Which of 10 films with (11-20) faces has a surface energy of 0.59 J/m², within 0.07 J/m²? To answer this, the surface energy is computed for each candidate in turn, with PET-OMat-S+D3(BJ) in UPET.

The candidates and their mean nearest-neighbour distances, taken from earlier calculations, are as follows.

```
candidate,crystal structure,film,mean nearest-neighbour distance (Å)
Sc3AlN4(11-20),R-3m,7.8 Å,2.0733
LiGdSe2(11-20),R-3m,4.1 Å,2.5539
ZnHg2SeS2(11-20),P3m1,6.2 Å,2.4394
GaInN2(11-20),P3m1,10.1 Å,1.9732
Zn3CdS4(11-20),P3m1,3.9 Å,2.2906
CdSnO3(11-20),R-3,8.2 Å,2.0838
Ga3SbAs2(11-20),P3m1,8.4 Å,2.4896
Zn2CdSeS2(11-20),P3m1,3.9 Å,2.3294
AlGaInN3(11-20),P3m1,7.6 Å,2.0462
MgCdSe2(11-20),P3m1,8.6 Å,2.5557
```

In selecting candidates, use was made of the observation that films with (11-20) faces with a larger mean nearest-neighbour distance mostly have a lower surface energy, according to earlier results.

GaInN2(11-20) is calculated first and gives 1.54 J/m².

To lower the result, a candidate with a larger mean nearest-neighbour distance is selected: Zn2CdSeS2(11-20) (2.3294 Å), giving 0.42 J/m².

By a straight line through the last two points, the target corresponds to a mean nearest-neighbour distance of about 2.2753 Å. Zn3CdS4(11-20), with 2.2906 Å, is the closest of the remaining crystals and gives 0.50 J/m².

This result is too low, so a crystal with a smaller mean nearest-neighbour distance is taken next: CdSnO3(11-20), with 2.0838 Å. It gives 1.30 J/m².

The search ended without a result. On the evidence of the computed values and the rule that guided the selection, the sought crystal would have a mean nearest-neighbour distance between 2.0838 Å and 2.2906 Å, but none of the remaining untried candidates falls within that range. The closest value obtained was that of Zn3CdS4(11-20), at 0.50 J/m².